I ran r2SCAN in VASP to find the biaxial strain in the (0001) plane at which Li3N (P6/mmm) reaches a mean nearest-neighbour distance of 2.013 Å. The tolerance was 0.001 Å. Any run would have to use one of -0.5, 0, +0.5 and +1 %.

Starting at 0 %, I got 2.009 Å.

Right now the value is too low. Since stretching a crystal usually moves its atoms apart, I moved to +0.5 %. The value there is 2.014 Å.

That result meets the target within the tolerance. No further runs are needed.

An interpolation between the runs places exactly 2.013 Å near +0.400 %.